# Finding the biaxial strain in the (0001) plane that gave Al2NiAg (R3m) a set strain normal to the plane

Aim of this series: the biaxial strain in the (0001) plane giving Al2NiAg (R3m) a strain normal to the plane of 2.27 % within 0.20 %, found from runs with MACE-MPA-0 in MACE. Only the settings -3, -1.5, +1.5 and +3 % were available for runs.

First run at +3 %: -2.02 %. The value so far was too low. Since a crystal that is stretched in a plane usually gets thinner across it, the next run used +1.5 %, on the side this pointed to, and gave -1.04 %. Fitting a straight line to the last two runs gave about -3.6 %. The closest setting on hand, -3 %, was run next and gave 2.34 %. The search ended here, since the result was inside the tolerance. Total: three runs.